## Which strain along [111] under uniaxial stress gives TaC (rock salt) the uniaxial stress we want?

At which strain along [111] under uniaxial stress does the uniaxial stress of TaC (rock salt) reach 2.8 GPa, to within 0.4 GPa? Calculations with PET-OMAD-S in UPET can answer that. The calculations can only be run at a fixed set of settings: -1.5, -0.75, +0.75 and +1.5 %.

Starting at −1.5 %, the calculation gives −4.4 GPa.

The result so far is too low, and physics points the way: more stretching needs more tensile stress. Moving accordingly to +0.75 % gives 2.0 GPa.

The last step went the right way but not far enough, so the next run goes further, to +1.5 %. It gives 4.2 GPa.

Here the search comes up empty. Results for the neighbouring settings +0.75 % and +1.5 % enclose the target of 2.8 GPa, but both miss the tolerance. Closest is +0.75 %, at 2.0 GPa, and a straight line between the two results meets the target near +1.02 %.